The Debye temperature of crystals of space group R3m that contain copper and the search for a wanted value

The task is to find one of 12 crystals of space group R3m that contain copper whose Debye temperature is 358.4 K, within 4.0 K. The Debye temperature is obtained from calculations with EAM in LAMMPS, made for a single candidate at a time. What is known in advance is the mean atomic mass of each candidate, set out below.

| candidate | mean atomic mass (u) |
|---|---|
| Al3CuAg | 50 |
| Co2CuAg | 72 |
| AlCu2Ag | 65 |
| Cu2AgPt | 108 |
| Ti2Cu2Ag | 66 |
| Co2NiCu | 60 |
| AlCoCu2 | 53 |
| AlCu3Ag | 65 |
| NiCu2Pt | 95 |
| TiAl2Cu | 41 |
| Al2CoCu2 | 48 |
| Al2CuAg2 | 67 |

Earlier results for crystals of space group R3m that contain copper show that those with a higher mean atomic mass mostly have a lower Debye temperature. This guides the choice among the candidates.

Taking AlCu2Ag as the first candidate, we obtain a Debye temperature of 282.3 K. As the last result is too low, we move to TiAl2Cu, whose mean atomic mass is lower at 41 u, and obtain 356.5 K. With this value inside the tolerance, the crystal in question has been found.